Finding the pressure that gives BaMgSe2 (R-3m) the wanted lattice parameter a

At what pressure does the lattice parameter a of BaMgSe2 (R-3m) come to 4.163 Å, within 0.008 Å? This is settled by calculations with MACE 0.3.16 using MACE-MPA-0. Calculations are available only at 0, 2, 4 and 6 GPa, so the answer has to be drawn from these settings.

Starting at 0 GPa, one obtains 4.316 Å. The result so far was too high, and since pressure usually shortens the lattice parameters, the next run used 4 GPa, which gave 4.207 Å. On a linear estimate the target lies at about 5.6 GPa, and at 6 GPa, the nearest setting available, one obtains 4.162 Å. With 4.162 Å at 6 GPa, the target of 4.163 Å is met after three runs.